## Finding the biaxial strain in the (001) plane that gives ZrTiV2Co4Si4 (Pm) a chosen mean nearest-neighbour distance

The mean nearest-neighbour distance of ZrTiV2Co4Si4 (Pm) depends on the biaxial strain in the (001) plane. We look for the biaxial strain in the (001) plane that gives 2.389 Å, within 0.002 Å. For this we run PBE calculations in VASP. Settings in between cannot be run. The allowed settings are -2, -1, 0, +1 and +2 %.

The first setting tried is 0 %. It yields 2.370 Å. The last result was too low. The next step follows from the fact that stretching a crystal usually moves its atoms apart. We therefore try +2 %. The run gives 2.390 Å. This value is close enough to the target. No further runs are needed. To hit exactly 2.389 Å, the setting would be about +1.90 %. This follows from interpolation between the runs.